Among 14 crystals that contain zirconium, a crystal with a band gap of 3.36 eV (tolerance 0.10 eV) is sought. Each candidate is calculated separately with PBE in VASP. Structures used in these calculations had been relaxed with r2SCAN. For guidance, the previously known mean atomic mass of each candidate is listed.

| candidate | mean atomic mass (u) |
|---|---|
| SrZrAl2O6 (I-42m) | 32.88 |
| Zr6CO (P312) | 71.92 |
| ZrHf2TiN4 (I-4m2) | 69.01 |
| Ba2ZrTiO6 (P4/mmm) | 50.97 |
| ZrSiO4 (I4_1/amd) | 30.55 |
| ZrWSi (P-62m) | 101.05 |
| Zr3NbN4 (P4/mmm) | 52.83 |
| ZrSO (P4/nmm) | 46.43 |
| Mg2ZrSnO6 (I4/m) | 35.45 |
| Zr2HfTiN4 (Pmm2) | 58.10 |
| Zr3W3C5 (Cm) | 80.48 |
| Zr3Al3C5 (P6_3/mmc) | 37.70 |
| ZrHfGe2O8 (C2/m) | 45.25 |
| Zr3SnPb2O9 (P-3m1) | 63.38 |

For crystals that contain zirconium, earlier results indicate that mean atomic mass and band gap mostly move in opposite directions: a higher mean atomic mass goes with a smaller band gap. This relation is used to select candidates.

Starting with Zr2HfTiN4, the calculation yields a band gap of 0.00 eV.

To raise the result, ZrSiO4 is chosen, whose mean atomic mass is lower (30.55 u). Its value is 4.68 eV.

A straight line through the last two results puts the target at a mean atomic mass of about 38.32 u. Of the remaining candidates, Zr3Al3C5 (37.70 u) comes nearest. It gives 0.00 eV.

Linear estimate: target at mean atomic mass ≈ 32.57 u. Nearest remaining candidate: SrZrAl2O6, mean atomic mass 32.88 u. Result: 2.84 eV.

Search terminated without result. From the results so far and the search rule, the sought crystal should have a mean atomic mass between 30.55 u and 32.88 u. None of the untried candidates falls in this interval. Closest value obtained: 2.84 eV, for SrZrAl2O6.